The question here is which of 9 crystals of space group P3m1 that contain chlorine has an elastic constant C13 of 18.91 GPa, within 0.90 GPa. The elastic constant C13 is calculated with PBEsol in VASP 6.6.1, one candidate at a time. Earlier calculations give the mean nearest-neighbour distance for every candidate, as shown in the following table.

```
candidate  mean nearest-neighbour distance (Å)
Mg2AsCl                                   2.53
CsTiTlCl6                                 2.55
Ca2BiCl                                   2.88
Ca2AsCl                                   2.81
Ag2ICl                                    2.62
Ca2SbCl                                   2.87
Ca2PCl                                    2.78
Cu2BrCl                                   2.31
CuAgBrCl                                  2.38
```

Among crystals of space group P3m1 that contain chlorine, a larger mean nearest-neighbour distance has mostly gone with a lower elastic constant C13 in earlier results. We use this to pick the next candidate.

The first candidate is Cu2BrCl, whose elastic constant C13 comes out at 45.78 GPa.

The value is too high, which points to a larger mean nearest-neighbour distance. The next choice, Ca2AsCl at 2.81 Å, yields 23.18 GPa.

Since the result exceeds the target, the next choice is Ca2BiCl, whose mean nearest-neighbour distance of 2.88 Å is larger. It yields 19.31 GPa.

This is the crystal we were looking for, and the search ends here.